Calculations with PBEsol, performed in Quantum ESPRESSO, are used to find the share of Ti replaced by Hf that brings the Poisson's ratio of TiB2 (P6/mmm) to 0.1340 within 0.0003. The settings accessible to the calculations are restricted to 0, 33.3, 66.7 and 100 %.

The search is started at 100 %, which yields 0.1346. With the first run placed at the extreme setting and its value too high, all remaining candidates lay on one side. Of these, 66.7 % was calculated next and yielded 0.1339. This result meets the target within the tolerance. The search was accordingly concluded, two runs having been made in all. The setting that would give exactly 0.1340 is estimated by interpolation to be about 71.5 %.